Selection from crystals that contain molybdenum for a given formation energy

Search among 12 crystals that contain molybdenum for a formation energy of -0.7992 eV/atom within 0.0600 eV/atom, calculating one candidate at a time with PBE in Quantum ESPRESSO 7.5.

From earlier calculations, the candidates have the following volumes per atom.

<table>
<tr><th>candidate</th><th>structure</th><th>volume per atom (Å³)</th></tr>
<tr><td>Ti2Nb3MoN6</td><td>Cm</td><td>10.31</td></tr>
<tr><td>TiNbRhMo</td><td>F-43m</td><td>15.85</td></tr>
<tr><td>SrMoO3</td><td>cubic perovskite</td><td>12.77</td></tr>
<tr><td>NbW2Mo2</td><td>Cm</td><td>16.28</td></tr>
<tr><td>NbMo2</td><td>Fmmm</td><td>16.43</td></tr>
<tr><td>Nb3Mo4</td><td>C2/m</td><td>16.67</td></tr>
<tr><td>Al2Mo</td><td>antifluorite</td><td>18.80</td></tr>
<tr><td>Au7Mo</td><td>Im-3m</td><td>18.07</td></tr>
<tr><td>ReMoB2</td><td>I4_1md</td><td>10.24</td></tr>
<tr><td>PtMo</td><td>Pmma</td><td>15.32</td></tr>
<tr><td>NbPd2MoSi2</td><td>Pmn2_1</td><td>14.96</td></tr>
<tr><td>Zr4Ti2NbMoSi8</td><td>Cm</td><td>16.32</td></tr>
</table>

The choice is guided by earlier results for crystals that contain molybdenum: where the volume per atom is larger, the formation energy is mostly higher.

Run 1 is NbMo2, with formation energy at -0.0722 eV/atom. This is too high, so a crystal with a smaller volume per atom is taken next: SrMoO3, whose volume per atom is 12.77 Å³. It gives -2.3962 eV/atom. Linear estimate from the last two results: volume per atom about 15.29 Å³. Closest remaining is PtMo, at 15.32 Å³, giving -0.3301 eV/atom. The last two results, joined by a straight line, reach the target at a volume per atom of approximately 14.74 Å³. The next candidate is therefore NbPd2MoSi2 (14.96 Å³), giving -0.5321 eV/atom. The search stops here. Judging by the results so far and the rule that guided the search, the wanted crystal has a volume per atom between 12.77 Å³ and 14.96 Å³. None of the candidates not yet tried is in that range. The closest so far is NbPd2MoSi2, with -0.5321 eV/atom.